At which biaxial strain in the (001) plane does the band gap of GeO2 (C2/c) come to 3.37 eV, within 0.01 eV? This was answered with PBEsol calculations in GPAW 26.7.0. Before these calculations, the structures were relaxed with PBE. Runs were possible only at -0.8, 0, +0.8 and +1.6 %.

A first calculation at +1.6 % returned 3.30 eV. An initial value below the target, obtained at the limit of the range, left settings on only one side to try. Next was 0 %: 3.37 eV. The result fell inside the tolerance, so no further runs were made. The search took two runs.